For W2SeS3 (single layer), which biaxial strain in its plane gives a band gap of 2.346 eV? Within 0.030 eV is close enough. Calculations with HSE06 in VASP 6.6.1 will tell. Before these calculations, each crystal structure had been relaxed with PBEsol. Bear in mind that the runs are limited to 0, +0.75, +1.5 and +3 %.

Run one, at 0 %, returns 2.456 eV.

The first setting was the outermost one available. Its value was too high. So the remaining choices all lie on one side. We try +0.75 % next and obtain 2.334 eV. That lies within the tolerance. The search is complete after two runs.